The pressure at which the mean nearest-neighbour distance of GaInSb2 (P3m1) reaches 2.6475 Å, within 0.0050 Å, is sought. It is determined by calculations with PET-OMAD-S in UPET 0.3.1. No settings other than 0, 1.5, 3, 4.5 and 6 GPa are available for runs.

A first calculation is made at 0 GPa, with the result 2.6983 Å.

Because pressure usually brings the atoms closer together, a value that is too high indicates on which side the search should continue. Accordingly, 1.5 GPa is tried next, and 2.6700 Å is obtained.

The last two runs, joined by a straight line, put the target at roughly 2.7 GPa. The run is made at 3 GPa, the nearest available setting, and gives 2.6458 Å.

With this result inside the tolerance, the search is complete after three runs.